Among 12 crystals of space group Amm2, we look for a volume per atom of 14.908 Å³ within 0.600 Å³, running r2SCAN calculations in VASP for one candidate at a time.

We already know the mean atomic mass of all candidates, as the following table shows.

| candidate | mean atomic mass (u) |
|---|---|
| Ni4Si3Ge | 48.96 |
| Sc3Al2InN6 | 32.31 |
| Zn9Cd | 70.08 |
| ZrHf3N2 | 109.12 |
| NbW3Mo2 | 139.39 |
| CdAu2GeS4 | 88.40 |
| HfTaNbN3 | 82.39 |
| NiPd5Si2Ge | 79.95 |
| La2Mg3Cd5 | 91.28 |
| MgZrTiO5 | 30.42 |
| SnPbSeS | 109.24 |
| TiAl6Ru3 | 51.30 |

The choice follows a trend from earlier results for crystals of space group Amm2: where the mean atomic mass is higher, the volume per atom is mostly larger.

The search begins with Ni4Si3Ge. Its volume per atom is 11.773 Å³. To bring the value up, we take Zn9Cd, a crystal with a higher mean atomic mass of 70.08 u. The result is 14.962 Å³. This crystal is the one the search looks for, so it ends here.